This search looks for the biaxial strain in the (001) plane that gives Li5CuSO2 (P4/mmm) a mean nearest-neighbour distance of 1.9785 Å, within 0.0010 Å. Each run is a calculation with PET-MAD-S 1.6 in UPET 0.3.1. The calculations could be run only at -1.2, 0, +1.2 and +2.4 %.

The search begins at 0 %, which gives 1.9684 Å. The result is too low. Basic physics says that stretching a crystal usually moves its atoms apart. This makes +1.2 % the sensible next setting. It returns 1.9743 Å. The last two runs define a straight line. It hits the target at roughly +2.1 %. At +2.4 %, the nearest setting, the value is 1.9807 Å. The search ends without a match. Settings +1.2 % and +2.4 % are neighbours, and the target of 1.9785 Å lies between their results. Neither result is within the tolerance, though. The closer of the two is +2.4 %, at 1.9807 Å. A straight line between them would reach the target at about +2.0 %.